# Finding the right pressure for a chosen volume per atom in ZnPbSeS (P3m1)

The goal is a volume per atom of 26.9 Å³ for ZnPbSeS (P3m1), give or take 0.2 Å³. The question is what pressure gets there. We use WC calculations in SIESTA 5.4.2 to find out. Runs were possible at a fixed set of settings only. These were 0, 2, 4 and 6 GPa.

At 0 GPa, the calculation gives 28.1 Å³. It is known that pressure lowers the volume per atom. With the value too high, the search turns to 2 GPa. The result there is 26.9 Å³. This is close enough to the target of 26.9 Å³. The search stops after two runs.